The question was at which thickness of a hydrogen-capped film with (001) faces the electron affinity of Ge (diamond) reached 3.389 eV, within 0.030 eV. It was answered with HSE06 calculations in VASP. The crystal structures had been relaxed with PBE before these calculations. Runs were available for 5.8, 8.6, 11.5 and 14.4 Å, and only for these.

The first run, at 14.4 Å, gave 3.650 eV.

Next came 11.5 Å, which gave 3.517 eV. It was chosen because the first run, made at an extreme setting, had given a value that was too high, leaving settings on one side only.

A further step in the same direction, to 8.6 Å, gave 3.408 eV.

This lay close enough to 3.389 eV, and the search was ended after three runs.